# Screening crystals that contain aluminium for a chosen minimum direct gap

The question in this part is which of 14 crystals that contain aluminium has a minimum direct gap of 3.81 eV, within 0.10 eV, where the minimum direct gap is calculated for one candidate at a time with PBEsol in VASP. For each of the candidates, the volume per atom had already been calculated previously, and the values are listed below.

```
candidate   structure  volume per atom (Å³)
AlIn3As3P        P3m1                  26.1
Al3BP4           Amm2                  18.1
ScAl2GaO6          Pm                  10.4
LaAlS3           R-3c                  19.9
AlGa2Ag3S6       P31c                  18.2
AlBiO3            R32                  12.2
Al6GaInN8        C2/m                   9.1
Sc2AlGaN4        Imm2                  10.2
Al5SbAs2P2        R3m                  23.1
AlIn2N3        P6_3mc                  13.8
Al8AsP7            R3                  18.9
Sc2AlGaP4        P3m1                  22.9
GaAl3N4          R-3m                   8.6
Sc2AlGa3N6         Pm                   9.9
```

Since earlier results for crystals that contain aluminium show that a larger volume per atom generally comes with a smaller minimum direct gap, this was used as a guide in the search.

Starting with Al6GaInN8, the minimum direct gap comes out as 3.08 eV.

Because the last result is too low, GaAl3N4 was taken next, as its volume per atom of 8.6 Å³ is smaller, and the calculation gives 3.80 eV.

This meets the target of 3.81 eV within the tolerance, so the search ends with this crystal after two runs.